Among 15 crystals of space group Amm2, one with a band gap of 1.81 eV, within 0.10 eV, is sought. Each candidate gets a separate PBEsol calculation in Quantum ESPRESSO. From earlier calculations, the candidates have the following formation energies:

| candidate | formation energy (eV/atom) |
|---|---|
| Cd2SeSO8 | -1.18 |
| Nb2Mo2Si5Ge3 | -0.45 |
| Au2BrCl | 0.07 |
| IrMoO5 | -1.36 |
| ZnHg2PbTe4 | -0.13 |
| Fe3CoNiPd | 0.01 |
| ZrRuSi4 | -0.51 |
| BaSrZn2S2O2 | -1.85 |
| ZnGeO3 | -1.57 |
| Zr3HfS8 | -1.41 |
| K3Ta2NbB2O12 | -2.67 |
| Li8SnPbO8 | -1.78 |
| Sr2ZrSnO6 | -2.83 |
| LiCuO4 | -0.22 |
| Li8SiSnO8 | -2.16 |

For crystals of space group Amm2, earlier results show formation energy and band gap mostly moving in opposite directions. A higher formation energy therefore points to a smaller band gap.

The first candidate is Fe3CoNiPd, with a band gap of 0.00 eV. Since the result lies below the target, Zr3HfS8 comes next, with a lower formation energy of -1.41 eV/atom. Its value is 0.76 eV. This is too low, so the next candidate has a lower formation energy: Li8SiSnO8, at -2.16 eV/atom. It gives 3.37 eV. Linear estimate: a formation energy of about -1.71 eV/atom. Nearest remaining candidate: Li8SnPbO8, at -1.78 eV/atom, giving 1.87 eV. With this result, the crystal sought is found after four runs.